Using PET-MAD-S 1.6 in UPET 0.3.1, we calculated the bulk modulus for one candidate at a time in order to find which of 11 crystals that contain indium reaches 182 GPa within 5 GPa.

The table below gives the mean nearest-neighbour distance of every candidate as known from previous calculations.

```
candidate     structure  mean nearest-neighbour distance (Å)
Ga2In4Sb3As3       P3m1                                 2.64
In2TeS             R-3m                                 2.93
Li4InGe           P-6m2                                 2.64
Al3InSb2AsP        Pmm2                                 2.51
Al2In4Sb5P         P3m1                                 2.67
GaIn2Sb2As         C2/m                                 2.81
In8Sb3As5            Pm                                 2.68
Ga3InSb2N2          R3m                                 2.25
Ga2In2N3F3           R3                                 1.98
Ga3InN4           P-43m                                 1.99
Al3GaIn2N6         P3m1                                 1.94
```

For crystals that contain indium, previous calculations indicate that those with a larger mean nearest-neighbour distance mostly have a lower bulk modulus, and the next candidate was chosen on this basis.

We began with Ga2In2N3F3, for which the bulk modulus was calculated to be 94 GPa.

The result lies below the target. The next candidate, Al3GaIn2N6, has a smaller mean nearest-neighbour distance (1.94 Å) and gave 179 GPa.

As the value lies within the tolerance, this is the crystal sought, found after two runs.